### A survey of crystals of three elements in search of a wanted formation energy

Which of 12 crystals of three elements has a formation energy of -1.653 eV/atom, within 0.100 eV/atom? We answer this by calculating candidates one by one with PBE in CP2K. The table below lists the volume per atom of each candidate, taken from earlier calculations.

| candidate | structure | volume per atom (Å³) |
|---|---|---|
| AgBS2 | I-42d | 16.430 |
| LuTaO4 | P2_1 | 11.782 |
| Sc3InN4 | C2/c | 11.923 |
| Hf3Bi2S3 | P-62m | 24.375 |
| PdPt3Si4 | Pm | 15.323 |
| WSO6 | P4mm | 12.950 |
| Hf2SiC | P4/mmm | 15.847 |
| Al2SbAs | P-4m2 | 26.882 |
| MnCdO2 | P4/mmm | 12.618 |
| TiTaW2 | Pmmm | 16.515 |
| TaAgO3 | R-3c | 12.306 |
| ZrSiO4 | Imm2 | 24.367 |

Since earlier results for crystals of three elements show that a larger volume per atom mostly goes with a higher formation energy, this trend serves as a guide in the search.

A first calculation for MnCdO2 yields a formation energy of -1.126 eV/atom. Being above the target, this points to a smaller volume per atom, so we try LuTaO4 at 11.782 Å³. It yields -3.212 eV/atom. Being below the target, this points to a larger volume per atom, so we try TaAgO3 at 12.306 Å³. It yields -2.074 eV/atom. A search of this kind can end without a result, and this one did. The rule that steered the search, together with the values already obtained, places the wanted volume per atom between 12.306 Å³ and 12.618 Å³. None of the remaining candidates lies in that interval, and the closest result, -2.074 eV/atom, belonged to TaAgO3.